Target: in-plane stress of AlGaBiSb (P3m1) equal to 0.8 GPa, tolerance 0.2 GPa. Variable: biaxial strain in the (0001) plane. Method: WC. Program: GPAW. Runs are available only at the following settings: -1.5, -0.75, +0.75 and +1.5 %.

First run: setting −1.5 %, result −1.7 GPa. Because more stretching needs more tensile stress, and the value obtained so far is too low, the search moves to −0.75 %. This run gives −0.8 GPa. The last two results, joined by a straight line, put the target near +0.58 %. The run is made at +0.75 %, the closest available setting, and gives 0.8 GPa. The search is terminated: the tolerance is satisfied after three runs.